## Finding the share of Ag replaced by Cu at which InAgS2 (Ama2) reaches a target density

This section determines which share of Ag replaced by Cu brings the density of InAgS2 (Ama2) to 4.919 g/cm³ within 0.004 g/cm³, using PBEsol in CP2K 2026.2. Calculations are available only at 0, 25, 50, 75 and 100 %.

The search starts at 25 %, where the result is 4.906 g/cm³. This is too low, and a single run does not show which direction raises it, so a second run is made at 50 %. It gives 4.864 g/cm³.

The direction was wrong, so the setting is changed to 0 % on the other side. There the value is 4.917 g/cm³. The value falls within the tolerance, which ends the search after three runs.